### Searching over biaxial strain in the plane normal to [001] for a target volume per atom in TiAl (P4/mmm)

Our question: at what biaxial strain in the plane normal to [001] does the volume per atom of TiAl (P4/mmm) reach 15.99 Å³, within 0.02 Å³? We answer it with PBEsol calculations in the unnamed plane-wave code. Keep in mind that we cannot pick any setting we like. Runs exist for -2.5, 0, +1.5 and +2 % and nothing else.

The first run is at 0 %. It gives 15.79 Å³. So far the value is too low. Since stretching a crystal usually gives it more volume, the search moves to +2 %. That run gives 16.06 Å³. A linear estimate gives about +1.48 %. We pick +1.5 %, the closest available setting. The run gives 16.00 Å³. The result lies within the tolerance. The search is over after three runs.